Among 12 crystals that contain aluminium, one is to be found whose effective electron mass equals 0.32 mₑ within a tolerance of 0.01 mₑ. The candidates are calculated one after another, with WC in GPAW. The following values of the band gap are available from earlier calculations.

```
candidate     structure  band gap (eV)
Al3As2P            P3m1          1.258
Al2CdS4          spinel          2.500
Al4AsP3            Amm2          1.200
CsAlSe2           Fd-3m          0.517
CsAlO2            Fd-3m          4.325
AlCu2BSe4           I-4          1.345
Al2InSi3C3N3       P31m          2.919
Al4As3P            Amm2          1.178
AlB2N3             Imm2          2.909
CsAlS2            Fd-3m          1.833
GaAlSb2             R3m          0.315
AlInS3              R3c          1.557
```

Earlier results for crystals that contain aluminium show a tendency for a larger band gap to go with a larger effective electron mass, and this tendency guides the search.

A first calculation is made for Al2CdS4, giving 0.34 mₑ.

As the result is too high, CsAlS2 is taken next, its band gap of 1.833 eV being smaller. The calculation gives 0.32 mₑ.

This result is within the tolerance of the target, so the search among the crystals is complete.